MgO (rock salt): steering its band gap with the shear strain between [001] and [110]

For MgO (rock salt), the goal is a band gap of 4.523 eV, with a tolerance of 0.010 eV. The setting to vary is the shear strain between [001] and [110], and each run is a PBEsol calculation in Quantum ESPRESSO. The available runs cover 0, +1.12, +2.25 and +3.38 % and nothing in between.

We start at 0 % and obtain 4.634 eV. The search began at one boundary of the settings, where the value proved too high. Moving to the only side left, it tries +1.12 % and finds 4.591 eV.

A linear estimate based on the last two runs lands at about +2.9 %, so the next run uses +3.38 %, the nearest available setting. It gives 4.496 eV. Drawing a straight line through the last two points puts the target near +2.7 %. The closest setting we can use is +2.25 %, and it yields 4.545 eV. No setting reaches the target of 4.523 eV. It lies between the results for the neighbouring settings +2.25 % and +3.38 %, but neither is within the tolerance. The closer of the two is +2.25 %, with 4.545 eV, and a straight line between the two results meets the target at about +2.8 %.